Using r2SCAN in VASP, we look for the biaxial strain in the (10-10) plane that brings the mean nearest-neighbour distance of Ni (hcp) to 2.4247 Å, within 0.0040 Å. We're limited here, because the only settings available for a run are -3, -2, -1 and 0 %.

The first run is at −2 %, and it comes out at 2.3995 Å. What we have so far is too low. Physics helps here: stretching a crystal usually moves its atoms apart. Following that, the next setting is 0 %, and it gives 2.4485 Å. Drawing a straight line through the last two points puts the target near −1.0 %, so we go to −1 %, the closest available setting, and get 2.4240 Å. This lands close enough to 2.4247 Å, so we are done after three runs.